The search covers 10 crystals that contain indium. The goal is a minimum direct gap within 0.09 eV of 0.40 eV, computed with WC in FLEUR for one candidate after another. All structures were taken from an earlier relaxation with PBEsol.

The mean atomic mass of each candidate is already known:

```
candidate  structure  mean atomic mass (u)
Y2ScInN4        R-3m                    49
Al2InSb3        P3m1                    89
AlGaInP3        Imm2                    51
Al2InAs3        P3m1                    66
Y2Sc2InN5        R3m                    45
YInO3            R3c                    50
InP         wurtzite                    73
AlInO3           R32                    38
Al2InP3         P3m1                    44
InAlSb2         P3m1                    96
```

In earlier results on crystals that contain indium, the minimum direct gap was mostly smaller for those with a higher mean atomic mass. This trend guides the choice.

The first candidate is AlInO3, with a minimum direct gap of 2.78 eV. The value is too high. Moving to a higher mean atomic mass, we take InAlSb2, whose mean atomic mass is 96 u, and obtain 0.39 eV. The result meets the target, so this crystal ends the search.